**Finding the biaxial strain in the (001) plane that gives Pd2Se3S (P2_1) a chosen density**

We want to find the biaxial strain in the (001) plane at which Pd2Se3S (P2_1) has a density of 6.467 g/cm³, give or take 0.007 g/cm³. To find it, we run rev-vdW-DF2 calculations in Quantum ESPRESSO. The available settings are limited to -1, 0, +1 and +2 %.

At 0 %, the first calculation yields 6.394 g/cm³. Since the value is too low and one run shows no direction, we add a run at +2 %. It comes out at 6.470 g/cm³. The result falls within the tolerance, so the search is finished after two runs. An interpolation between the runs puts exactly 6.467 g/cm³ at about +1.92 %.